## Search among crystals that contain hafnium for a given band gap

Which of 12 crystals that contain hafnium has a band gap of 0.4 eV, within 0.1 eV? We calculate the band gap for one candidate at a time with PBE in VASP. Before these calculations, all structures had been relaxed with PBEsol. For all candidates, the mean atomic mass is known in advance:

| candidate | mean atomic mass (u) |
|---|---|
| Zr5HfN6 (P-6m2) | 59.9 |
| BaSrHfTiO6 (P4/nmm) | 54.7 |
| ZrHfCu (I4mm) | 111.1 |
| HfAl2PbO6 (I-42m) | 53.6 |
| HfWN2 (P-3m1) | 97.6 |
| ZrHfSi3GeN8 (Pm) | 38.5 |
| Sr2HfPbO6 (Pmm2) | 65.7 |
| HfTi3O8 (Cm) | 37.5 |
| HfVO4 (P-42_1m) | 48.9 |
| HfSi2O6 (C222) | 36.7 |
| HfTaNbVC4 (R3m) | 68.9 |
| Zr2HfSnSe8 (I-4) | 92.6 |

Among crystals that contain hafnium, a higher mean atomic mass mostly goes with a smaller band gap. Earlier results show this, and the search uses it.

1. We start with HfAl2PbO6. It gives 2.4 eV.
2. This is too high. So a crystal with a higher mean atomic mass is next: Zr2HfSnSe8, with 92.6 u. It gives 0.4 eV.

This is the crystal the search looked for.